**A target effective electron mass among crystals of four elements**

Question: which of 10 crystals of four elements has an effective electron mass of 0.08 mₑ, within 0.01 mₑ? We calculate the effective electron mass with r2SCAN in the unnamed plane-wave code, one candidate at a time.

Here is the band gap of each candidate, known from earlier calculations:

```
candidate,structure,band gap (eV)
ScGaIn2O6,R3,3.084
Ga6Sb2AsP3,Pm,0.539
HfZn2SiO6,R3,4.180
ZnAlNO,Pca2_1,2.744
Al3GaSb3P,R3m,0.705
SrTaNO2,I4/mcm,1.208
GaInBN3,P3m1,1.227
SrHf2PbO6,P4mm,3.673
ScZrTaO6,P4_2nm,3.830
NaGaSnS4,I-4,2.893
```

The choice is guided by earlier results for crystals of four elements, in which a larger band gap mostly meant a larger effective electron mass.

The first run, for NaGaSnS4, gives 0.42 mₑ. The result is above the target, so we move to a smaller band gap. GaInBN3 has 1.227 eV and gives 0.18 mₑ. Above target. Next is Al3GaSb3P, with a smaller band gap of 0.705 eV. Result: 0.15 mₑ. Since that is too high, we pick a crystal with a smaller band gap, namely Ga6Sb2AsP3 at 0.539 eV. It gives 0.08 mₑ. That matches the target of 0.08 mₑ, so this crystal is the one, found after four runs.